The aim was to find the biaxial strain in the (111) plane at which the volume per atom of Cu2O (Pn-3m) came to 12.77 Å³, within 0.01 Å³. The runs used PET-MAD-S 1.6 in UPET 0.3.1. Only a fixed set of settings was available for the simulations: -1.5, 0, +1.5 and +3 %.

Starting at +3 %, the calculation returned 12.80 Å³.

With the current value too high, the search drew on a basic fact: stretching a crystal usually gives it more volume. Following it, the next run was made at +1.5 % and gave 12.75 Å³. The target of 12.77 Å³ lay between the results for +1.5 % and +3 %, two neighbouring settings, but neither came within the tolerance. The closer of the two was +1.5 %, at 12.75 Å³. A straight line between the two results reached the target at about +2.1 %.